Calculations with PBE in VASP are used to find the biaxial strain in the (010) plane that brings the mean nearest-neighbour distance of NiGe (Pnma) to 2.365 Å, within 0.001 Å. Calculations can be done at -0.8, 0, +0.8 and +1.6 % and at no other setting.

A first calculation at 0 % yields 2.355 Å.

It is known that stretching a crystal usually moves its atoms apart. With the current value too low, the search continues at +1.6 %, which yields 2.365 Å.

This is within the tolerance, and the search ends.